The question is which of 9 sheets that contain sulfur has an electron affinity of 4.3 eV, to within 0.1 eV. We answer it with r2SCAN calculations in VASP, one candidate at a time. All crystal structures are relaxed beforehand with rev-vdW-DF2. The table below lists the band gap of each candidate from earlier calculations.

| candidate | form | band gap (eV) |
|---|---|---|
| GeSnS3 | 2 layers | 1.77 |
| Sc2Ge2S5 | single layer | 1.21 |
| CrSBr | 2 layers | 0.91 |
| ZrSeS | 2 layers | 0.92 |
| MnPtS4 | 2 layers | 0.44 |
| MoS2 | 3 layers | 1.23 |
| Pb3SO6 | 2 layers | 3.22 |
| Ge2SeS | single layer | 1.61 |
| CrPS4 | 2 layers | 1.20 |

Earlier results for sheets that contain sulfur show that those with a larger band gap mostly have a smaller electron affinity, and this trend guides the choice among the candidates. A first calculation for Pb3SO6 gives 3.5 eV. To bring the value up, we select GeSnS3, whose band gap of 1.77 eV is smaller, and obtain 3.9 eV. This is too low, so we turn to a crystal with a smaller band gap: MoS2, with 1.23 eV, gives 4.3 eV. The result identifies this crystal as the one sought.